At which biaxial strain in the (001) plane does the mean nearest-neighbour distance of SrFe2P4O14 (P-1) come to 1.6131 Å, within 0.0008 Å? I used PBEsol calculations in VASP 6.6.1 to find out. The answer has to come from runs at -3, -1.5, 0, +1.5 and +3 %, as I cannot run at any other setting.

I started at 0 %, which gives 1.6174 Å. So far the value is too high. Since stretching a crystal usually moves its atoms apart, I moved to −1.5 %, which gives 1.6136 Å. This is within the tolerance, so I ended the search here.